Which of 12 crystals of space group Pnnm that contain silicon has a volume per atom of 30.05 Å³, within 0.70 Å³? To answer this, the volume per atom is calculated with PBE in VASP 6.6.1 for one candidate after another.

Each candidate's mean atomic mass is already available and is shown in the table below.

| candidate | mean atomic mass (u) |
|---|---|
| SiSb2 | 90.54 |
| Y2Si | 68.63 |
| WSi2 | 80.00 |
| SiP2 | 30.01 |
| SiF2 | 22.03 |
| Si2As | 43.70 |
| LiSi2 | 21.04 |
| SiN | 21.05 |
| Si2I | 61.02 |
| Si2Se | 45.05 |
| CsSi2 | 63.03 |
| Si2C | 22.73 |

The selection is guided by a trend seen in earlier results for crystals of space group Pnnm that contain silicon: a higher mean atomic mass mostly comes with a larger volume per atom.

The search begins with SiN. Its volume per atom is 12.72 Å³. This is too low, so the next candidate has a higher mean atomic mass: Y2Si, whose mean atomic mass is 68.63 u. It gives 30.02 Å³. With this result, the search for a crystal near 30.05 Å³ is complete.